Which of 10 films that contain magnesium has an ionisation energy within 0.090 eV of 3.764 eV? Candidates are calculated one by one with r2SCAN in the unnamed plane-wave code.

For each candidate, the band gap from earlier calculations is given below.

| candidate | crystal structure | film | band gap (eV) |
|---|---|---|---|
| MgHgTe2(11-20) | R3m | 9.2 Å | 1.649 |
| MgSiO3(11-20) | R-3 | 9.4 Å | 4.381 |
| Mg2Si(311) | antifluorite | 11.4 Å | 0.195 |
| MgAlInO4(11-20) | R3m | 8.3 Å | 2.431 |
| MgFeF4(100) | Cmmm | 6.7 Å | 0.987 |
| Mg2ZnSi3N6(010) | Cm | 9.2 Å | 1.784 |
| MgSc2GeO6(010) | P2_1/c | 5.3 Å | 3.927 |
| SrMg2As2(11-20) | P-3m1 | 13.2 Å | 1.757 |
| MgO(110) | rock salt | 19.3 Å | 2.758 |
| MgTe(001) | rock salt | 17.9 Å | 1.109 |

Earlier results for films that contain magnesium show that those with a larger band gap mostly have a higher ionisation energy. This guides the choice of the next candidate. The search starts with Mg2ZnSi3N6(010), which gives 4.857 eV. Since the value is above the target, a crystal with a smaller band gap is chosen next. This is Mg2Si(311) (0.195 eV), which gives 3.709 eV. The result matches the target of 3.764 eV within the tolerance, so this crystal is the one sought.